At which pressure does the change in volume per atom of HfTi2TaSi8 (Pm) reach −2.628 %, within 0.200 %? Calculations with r2SCAN in VASP answer the question. Calculations are available only at 2, 4, 6 and 8 GPa.

Starting at 8 GPa, the result is −5.056 %. At the first setting, which lies at the edge of the range, the value was too low. The search continues on the only side left, with 6 GPa, and the result is −3.910 %. A straight line through the last two runs reaches the target at about 3.8 GPa. The nearest available setting is 4 GPa, which gives −2.685 %. The result is within the tolerance, and with that the search is complete after three runs.